Target volume per atom: a search through crystals of space group R-3

Task: find which of 15 crystals of space group R-3 had a volume per atom of 13.087 Å³, within 0.500 Å³. The volume per atom was calculated with PBEsol in VASP 6.6.1, one candidate at a time.

Known beforehand, the mean atomic mass of each candidate is listed below.

<table>
<tr><th>candidate</th><th>mean atomic mass (u)</th></tr>
<tr><td>TiSn3O8</td><td>44.3</td></tr>
<tr><td>ScCu3S3</td><td>47.4</td></tr>
<tr><td>NiMo6S8</td><td>59.4</td></tr>
<tr><td>CaMnO3</td><td>28.6</td></tr>
<tr><td>Y2AlNiO6</td><td>35.9</td></tr>
<tr><td>Al10CoW</td><td>42.7</td></tr>
<tr><td>LiAsO3</td><td>26.0</td></tr>
<tr><td>NbVIn2O6</td><td>46.9</td></tr>
<tr><td>PTe3H</td><td>83.0</td></tr>
<tr><td>La2MnNiO6</td><td>48.7</td></tr>
<tr><td>CuSnF6</td><td>37.0</td></tr>
<tr><td>PdPt3Se8</td><td>110.3</td></tr>
<tr><td>InMo6S8</td><td>63.1</td></tr>
<tr><td>Ba2SrRuS6</td><td>65.6</td></tr>
<tr><td>Ti3Ni4</td><td>54.1</td></tr>
</table>

Guide for the choice: in earlier results for crystals of space group R-3, those with a higher mean atomic mass mostly also had a larger volume per atom.

First candidate: ScCu3S3. Its volume per atom came out as 15.710 Å³.

Result too high. Moved to a lower mean atomic mass with Y2AlNiO6 (35.9 u): 10.192 Å³.

From a straight line through the last two points, the target lay at a mean atomic mass of about 41.9 u. Al10CoW, at 42.7 u, was the closest match left, and it gave 14.813 Å³.

Fitting a straight line to the last two results pointed to a mean atomic mass of about 40.2 u. Next was CuSnF6, with 37.0 u, the nearest available. Result: 13.437 Å³.

The value fell within the tolerance, so the search ended with this crystal.